**Looking for the strain along [0001] under uniaxial stress that gives GaInS3 (R-3) the wanted band gap**

At which strain along [0001] under uniaxial stress does the band gap of GaInS3 (R-3) come to 0.225 eV, give or take 0.005 eV? We answer this with PBE runs in CP2K 2026.2. The available settings are limited to -1.5, -0.75, 0 and +0.75 %, and the answer must be sought among these.

Run 1 at 0 % gives 0.195 eV. Below target. A second run at +0.75 % should show the direction. It gives 0.157 eV. Going by a linear estimate, about -0.59 %. The nearest setting is -0.75 %, giving 0.227 eV. Close enough to 0.225 eV, so we're done.

Here are all the runs from above, in the order they were made:

```
strain (%)  band gap (eV)
0                   0.195
0.75                0.157
-0.75               0.227
```